At which pressure does the lattice parameter c of Cd5TeSe2S2 (I-4m2) reach 30.468 Å, within 0.020 Å? Calculations with PET-MAD-S 1.6 in UPET answer this. The available settings are limited to 0, 0.5, 1 and 2 GPa.

At 1 GPa the result is 30.379 Å.

The value so far is too low. Since pressure usually shortens the lattice parameters, the next run uses 0.5 GPa, which gives 30.479 Å.

This is within the tolerance. The search is complete after two runs.

An interpolation between runs gives about 0.555 GPa for exactly 30.468 Å.